Target: a lattice parameter a of 4.808 Å for TaCr2 (P6_3/mmc), within 0.005 Å, reached by adjusting the pressure. Method: SevenNet-l3i5, in SevenNet. Calculations are available only at the following settings: 0, 5, 10, 15 and 20 GPa.

We begin at 5 GPa, which yields 4.861 Å. So far the result is too high. It is known that pressure usually shortens the lattice parameters. The search therefore continues with 15 GPa, and the calculation returns 4.811 Å. This is within tolerance: 15 GPa gives 4.811 Å, close enough to 4.808 Å. That concludes the search after two runs.